We look for the biaxial strain in the (010) plane that brings the volume per atom of VReMo2S8 (Imm2) to 18.24 Å³, allowing a deviation of 0.07 Å³. Each run uses r2SCAN+D3(BJ) in VASP 6.6.1. Calculations can only be carried out at the following settings: -2.4, -1.2, 0, +1.2 and +2.4 %.

Starting at 0 %, we obtain 17.52 Å³.

It is known that stretching a crystal usually gives it more volume. Since the value so far is too low, this points the search toward +2.4 %, and that setting gives 18.20 Å³. That result is close enough to 18.24 Å³, and the search stops after two runs.